For W (bcc), the thickness of a film with (110) faces is sought at which the density of states near the Fermi level equals 0.987 states/eV per atom to within 0.020 states/eV per atom. The runs use PBEsol in VASP. Calculations can be done at 4.5, 8.9, 13.4 and 17.9 Å and at no other setting.

Starting at 8.9 Å, the result is 0.721 states/eV per atom. Too low as it stands, the result leaves the direction open, so a second run is made at 4.5 Å, giving 0.986 states/eV per atom. This is within the tolerance, and the search ends.